The biaxial strain in the (100) plane is sought at which the volume per atom of TaNb3Se8 (P2/m) reaches 22.82 Å³, within 0.02 Å³. This is answered by calculations with r2SCAN in the unnamed plane-wave code. Calculations can be carried out at 0, +0.5, +1 and +1.5 %, and at no other settings.

The starting point is 0 %. There, 22.47 Å³ is found. +0.5 % is chosen next. The reason is that the current value is too low and stretching a crystal usually gives it more volume. The run at +0.5 % gives 22.59 Å³.

The target is placed at about +1.46 % by a straight line through the last two runs. The run at +1.5 %, the nearest setting, gives 22.83 Å³. With this, the tolerance is met after three runs. No further runs are made.